Biaxial strain in the (001) plane needed for a chosen mean nearest-neighbour distance in Pt3IrSi2Ge2 (Pm)

We look for the biaxial strain in the (001) plane at which Pt3IrSi2Ge2 (Pm) has a mean nearest-neighbour distance of 2.4461 Å. A deviation of up to 0.0005 Å is accepted. Each run is a rev-vdW-DF2 calculation with CP2K. The list of possible settings is fixed: 0, +1, +2 and +3 %. Runs at other settings are not possible.

We start at +2 %. The result is 2.4534 Å. The last result is too high. The relevant physics is that stretching a crystal usually moves its atoms apart. 0 % lies on the side this suggests. Its result is 2.4458 Å. The result falls within the tolerance. The search is done, with two runs in total.